## Finding the pressure at which Rb2Te (P6_3/mmc) attains a chosen band gap

At what pressure does Rb2Te (P6_3/mmc) reach a band gap of 1.742 eV, within 0.020 eV? I addressed this with a series of LDA calculations in GPAW. Calculations can be carried out only at the following settings: 0, 1.5, 3, 4.5 and 6 GPa.

My first run used 0 GPa and gave a value of 1.443 eV. My first run, at an end of the range of settings, fell short of the target. With every remaining setting on one side of it, I continued with 1.5 GPa and obtained 1.614 eV. From a linear estimate through the last two points, the target should lie at roughly 2.6 GPa. I chose 3 GPa as the nearest available setting, which gave 1.748 eV. This lies within the tolerance around the target of 1.742 eV, so I ended the search after three runs.